# Crystals that contain lanthanum: screening by density of states near the Fermi level

The aim is to find, among 12 crystals that contain lanthanum, one with a density of states near the Fermi level of 1.7 states/eV per atom (tolerance 0.1 states/eV per atom). Candidates are calculated one by one using PBEsol in Quantum ESPRESSO. The table below lists the volume per atom of each candidate, taken from earlier calculations.

```
candidate           volume per atom (Å³)
La2VAlO6 (P4/mmm)                  11.15
LaGaCd (P-6m2)                     24.35
La2CoCuSb4 (P-4m2)                 23.73
SrLa (WC type)                     41.39
LaPt (Cmcm)                        24.31
La2CrNiO6 (R-3)                    11.36
LaGa (Cmcm)                        26.54
LaTiPb (P6_3/mmc)                  24.41
KLaRu2O6 (P4/mmm)                  11.91
LaNiPtSi2 (I4mm)                   17.04
Li2LaIn (Heusler)                  21.73
LaFe2P2 (I4/mmm)                   15.27
```

Earlier results for crystals that contain lanthanum show that those with a larger volume per atom mostly have a higher density of states near the Fermi level, and this guided the choice of candidates.

First candidate: LaPt, 0.7 states/eV per atom.

With the result too low, the next choice is SrLa, which has a larger volume per atom (41.39 Å³). The calculation gives 1.7 states/eV per atom.

This crystal is therefore the one sought, and the search ends here.